This example asks at which strain along [11-20] under uniaxial stress the uniaxial stress of SiTe2 (CdI2 type) equals -1.037 GPa, to within 0.080 GPa. We answer it by calculations in the unnamed code with rVV10. Calculations are available only at the following settings: -2, -1, +1 and +2 %.

The search begins at +2 %, where the result is 0.698 GPa. The value so far is too high. Since more stretching needs more tensile stress, the next setting should lie on the side this indicates, so we try +1 %. It gives 0.383 GPa. We are closer now, though not yet there, so we go on in the same direction to -1 %. This gives -0.457 GPa. A linear estimate from the last two runs puts the target at about -2.4 %. The nearest setting we can use is -2 %, and it gives -0.992 GPa. The result lies within the tolerance, so no further runs are needed.